For NbP (I4_1md), the maximum zone-centre phonon frequency without LO shift depends on the biaxial strain in the (001) plane. This search finds the biaxial strain in the (001) plane that gives a maximum zone-centre phonon frequency without LO shift of 374.91 cm⁻¹, within 0.70 cm⁻¹. The calculations are done with PET-OMat-S in UPET 0.3.1. The available settings are limited to -1, -0.5, 0, +0.5 and +1 %.

The first run is at 0 %. It gives 366.94 cm⁻¹. The first value falls short of the target. To find the direction, a second run is made at +1 %. Its result is 360.77 cm⁻¹. A linear estimate from the last two runs puts the target near −1.29 %. The closest setting that can be used is −1 %. It gives 375.35 cm⁻¹. This meets the tolerance. The workflow ends the search.